## Adjustment of strain along [0001] under uniaxial stress for a prescribed volume per atom of GaInO3 (R3c)

For GaInO3 (R3c), the strain along [0001] under uniaxial stress is to be found at which the volume per atom equals 11.12 Å³ to within 0.01 Å³. The question is answered by calculations with PBEsol, using the unnamed plane-wave code. No settings other than 0, +1.5, +3 and +4.5 % were considered in the calculations.

At +4.5 %, the first run yields 11.31 Å³. The next run used +3 %, which gave 11.22 Å³. This setting was chosen on the side indicated by physics, since stretching a crystal usually gives it more volume and the preceding value was too high.

By a linear estimate from the last two runs, the target lies at about +1.3 %. The run is made at the nearest available setting, +1.5 %, and gives 11.12 Å³. The target 11.12 Å³ is thereby reached within the tolerance, and no further runs were made.